# Tuning the minimum optical phonon frequency of NiAs (NiAs type) by pressure

For NiAs (NiAs type), at which pressure does the minimum optical phonon frequency come to 150.14 cm⁻¹ within 2.00 cm⁻¹? This is settled by PBEsol calculations in SIESTA 5.4.2. Only 0, 5, 10 and 15 GPa are on offer as run settings.

The first run, at 0 GPa, gives 111.18 cm⁻¹. Value too low on the first run, at the limit of the range. With only one side left to try, 10 GPa is the obvious next step. It returns 133.51 cm⁻¹.

Drawing a straight line through the last two points puts the target near 17.4 GPa. We run the nearest available setting, 15 GPa, and get 149.95 cm⁻¹. That is near enough to 150.14 cm⁻¹. Search finished after three runs.